Matching a required band gap of Mg3ZnO4 (P4/mmm) through the pressure

This search looked for the pressure that gave Mg3ZnO4 (P4/mmm) a band gap of 2.58 eV, within 0.02 eV. The band gap was calculated with PBEsol, using VASP 6.6.1. Runs were possible only at the settings 0, 2.5, 5 and 10 GPa, so the calculations were limited to these values.

At 0 GPa, the first calculation gave 2.55 eV. The value from the first run was too low, and that run had been made at one end of the range of settings. This left only settings on one side, and of these 2.5 GPa was run next, giving 2.63 eV. The results for 0 GPa and 2.5 GPa, two neighbouring settings, bracketed 2.58 eV, but neither was close enough. The search therefore ended without a match. 0 GPa was the closest, giving 2.55 eV, and a straight line between the two points crossed the target near 0.9 GPa.